Using PBEsol in VASP, we searched for the biaxial strain in the (001) plane at which the volume per atom of Co7Ni (Pmm2) equalled 10.50 Å³ within 0.02 Å³. Runs could be carried out only at -1.5, -0.75, 0, +0.75 and +1.5 %, so the search was restricted to these settings.

The first run, at 0 %, gave 10.32 Å³. Given a value that was too low, and given that stretching a crystal usually gives it more volume, the search moved to +0.75 %. The calculation returned 10.42 Å³. From the last two runs, a linear estimate put the target at about +1.35 %. The nearest setting we could use was +1.5 %. It gave 10.51 Å³. With the result inside the tolerance around the target of 10.50 Å³, the search finished after three runs.